At what strain along [001] under uniaxial stress does the volume per atom of Zn2PbBi (Pm) reach 24.21 Å³, within 0.01 Å³? This is determined by calculations with PBE in GPAW. The runs are restricted to the settings -1.6, -0.8, 0, +0.8 and +1.6 %. Intermediate values cannot be computed.

At 0 %, the first calculation yields 24.30 Å³.

It is known that stretching a crystal usually gives it more volume. With the current value too high, this points to -1.6 % as the next setting, which gives 24.21 Å³.

The target is 24.21 Å³, and this result falls within the tolerance. The search ends after two runs.